Sought: a crystal among 12 elemental crystals whose bulk modulus is 81.5 GPa, within 10.0 GPa. The bulk modulus is obtained with PW91 in VASP 6.6.1, for one candidate at a time. Listed below, for each candidate, is the volume per atom as obtained in earlier calculations.

```
candidate      volume per atom (Å³)
W (bcc)                        16.2
Ir (fcc)                       14.7
Pt (fcc)                       15.8
Si (P6_3/mmc)                  20.4
Mo (bcc)                       15.9
Cs (bcc)                      115.4
Si (R-3)                       18.3
Ge (P6_3/mmc)                  24.1
Au (fcc)                       18.1
V (bcc)                        13.4
Cu (fcc)                       12.0
Ba (bcc)                       62.6
```

Earlier results for elemental crystals show that those with a larger volume per atom mostly have a lower bulk modulus. This was used to guide the choice of candidates. The first candidate is Au, and its bulk modulus comes out as 140.2 GPa. A crystal with a larger volume per atom is required, as the last value is too high. Ge, whose volume per atom is 24.1 Å³, yields 59.1 GPa. With the result too low, Si (R-3) is taken next, as its volume per atom of 18.3 Å³ is smaller. It gives 80.5 GPa. The target of 81.5 GPa is matched within the tolerance by this crystal, and the search was closed after three runs.